This search looks for the biaxial strain in the (0001) plane that brings the mean nearest-neighbour distance of Si4SnC5 (P3m1) to 1.942 Å within 0.001 Å. All runs use GFN1-xTB in tblite. For now, the runs are limited to the settings -0.75, 0, +0.75 and +1.5 %.

The search begins at 0 %, which gives 1.934 Å. Our value at this stage is too low, and stretching a crystal usually moves its atoms apart. The next setting is therefore +0.75 %, with a result of 1.938 Å.

The linear estimate through the last two points is about +1.50 %. At +1.5 %, the nearest setting available, the result is 1.942 Å. The search is complete after three runs, since the value meets the tolerance.

Below, the runs described in this report are given in the order in which they were performed.

```
strain (%),mean nearest-neighbour distance (Å)
0,1.934
0.75,1.938
1.5,1.942
```